### Pressure needed for a given density in In2Cu2TeS3 (C2)

Question: at which pressure does the density of In2Cu2TeS3 (C2) reach 5.228 g/cm³, within 0.020 g/cm³? Calculations with r2SCAN in VASP 6.6.1 answer it. The accessible settings are limited to 0, 1, 2, 3 and 4 GPa.

At 0 GPa the first run gives 5.185 g/cm³.

1 GPa is chosen next, because the value is too low and pressure raises the density. It gives 5.262 g/cm³. Result: no setting qualifies. The neighbours 0 GPa and 1 GPa bracket 5.228 g/cm³ without reaching the tolerance. 1 GPa is nearer, with 5.262 g/cm³. On a straight line between them, 5.228 g/cm³ is reached at about 0.6 GPa.